**A target band gap among crystals of space group R3m**

Which of 11 crystals of space group R3m has a band gap of 2.751 eV, within 0.080 eV? To answer this, TASK calculations are run in VASP 6.6.1 on one candidate after another. The crystal structures were not relaxed with the method used for the properties but, in a preceding step, with r2SCAN.

The table below lists the candidates together with their mean atomic mass, which is already known.

| candidate | mean atomic mass (u) |
|---|---|
| CaInAsSe | 77.20 |
| SiC | 20.05 |
| HgO | 108.29 |
| CdO | 64.20 |
| InAlSb2 | 96.33 |
| ZnO | 40.69 |
| AlCdSbS | 73.30 |
| Sc2AlIn2N5 | 41.66 |
| InPbAsSe | 118.98 |
| In4AsP3 | 78.39 |
| In5SbAs3P | 95.16 |

For crystals of space group R3m, it is known from earlier results that the mean atomic mass and the band gap mostly move in opposite directions: those with a higher mean atomic mass tend to have a smaller band gap. This served as a guide in choosing.

The first candidate is Sc2AlIn2N5, and its band gap comes out as 1.839 eV. The value falls short of the target, and the search therefore moves to a lower mean atomic mass. For SiC, with a mean atomic mass of 20.05 u, the result is 2.723 eV. This crystal is therefore the one that was sought, found after two runs.